The aim is to find the pressure at which the density of Ti2NbAlC2 (P3m1) reaches 5.19 g/cm³, within 0.02 g/cm³. Calculations with SevenNet-0 in SevenNet 0.13.0 are used to answer this. Calculations are available only at the settings 0, 3, 6, 9 and 12 GPa.

A first calculation at 12 GPa gives a value of 5.38 g/cm³. It is established that pressure raises the density. Since the value so far is too high, the search moved to 9 GPa, where the calculation gave 5.30 g/cm³. A straight line through the last two runs reaches the target at about 4.9 GPa. The nearest available setting is 6 GPa, which gives 5.22 g/cm³. The value moved toward the target without reaching it. Continuing in the same direction, a run at 3 GPa gives 5.14 g/cm³. The search ends without a suitable setting. The target of 5.19 g/cm³ falls between the results for the neighbouring settings 3 GPa and 6 GPa, yet both lie outside the tolerance. The nearest result is that of 6 GPa, at 5.22 g/cm³, and linear interpolation places the target at about 4.9 GPa.

The table below lists all runs described above, in the order in which they were carried out.

```json
[
  {"pressure (GPa)": 12, "density (g/cm³)": 5.38},
  {"pressure (GPa)": 9, "density (g/cm³)": 5.30},
  {"pressure (GPa)": 6, "density (g/cm³)": 5.22},
  {"pressure (GPa)": 3, "density (g/cm³)": 5.14}
]
```